In this example we have 10 crystals that contain tantalum and want to find one whose formation energy is -0.36 eV/atom, within 0.05 eV/atom. The formation energy is calculated for one candidate at a time, using LDA in SIESTA 5.4.2.

We can draw on earlier calculations here, since they give the mean nearest-neighbour distance of every candidate. The table that follows summarizes them.

```
candidate  structure  mean nearest-neighbour distance (Å)
TaVO4           Cmmm                                1.963
TaMoSe4         P2/m                                2.557
TiTaSi2        P-6m2                                2.632
TiTaAl5Co     P4/mmm                                2.639
TaCoRhRu        Pmmm                                2.637
Ti7TaC4          R3m                                2.078
TaV3N4          R-3m                                2.055
TaTe2      CdI2 type                                2.773
TaNbS5          I4mm                                2.292
TaPtAs2I2         Pm                                2.616
```

We can let earlier results guide the search. Among crystals that contain tantalum, those with a larger mean nearest-neighbour distance have mostly also shown a higher formation energy.

To get started, we calculate Ti7TaC4 and obtain -0.72 eV/atom. That falls short of the target, so we move to a larger mean nearest-neighbour distance and calculate TaNbS5 (2.292 Å). The result is -0.62 eV/atom. Since the result is too low, the next candidate should have a larger mean nearest-neighbour distance. TaMoSe4, at 2.557 Å, gives -0.63 eV/atom. With TaMoSe4, the value went the wrong way, so the mean nearest-neighbour distance cannot be the only thing that counts. The search goes on. To bring the value up toward the target, we pick a crystal with a larger mean nearest-neighbour distance, namely TiTaAl5Co with 2.639 Å. It yields -0.25 eV/atom. From a linear estimate based on the last two results, the target lies at a mean nearest-neighbour distance of about 2.615 Å. Among those left, TaPtAs2I2 is nearest (2.616 Å) and gives -0.33 eV/atom. Since this result falls within the tolerance, we have found the crystal that matches -0.36 eV/atom, after five runs.